The task was to find the pressure at which the lattice parameter a of Mg2ZnO3 (Pmmm) reached 2.971 Å, within 0.002 Å. This was determined with PBEsol calculations in GPAW. The available runs covered 0, 1.5, 3, 4.5 and 6 GPa, and nothing in between or beyond.

Run one was done at 0 GPa and gave 2.997 Å. It was known that pressure usually shortens the lattice parameters. As the current value was too high, the search moved to 1.5 GPa, which gave 2.989 Å. A straight-line estimate through the last two results gave roughly 4.9 GPa. Rounded to the nearest available setting, 4.5 GPa, this yielded 2.972 Å. With 2.972 Å at 4.5 GPa, the target was reached. The search was closed after three runs.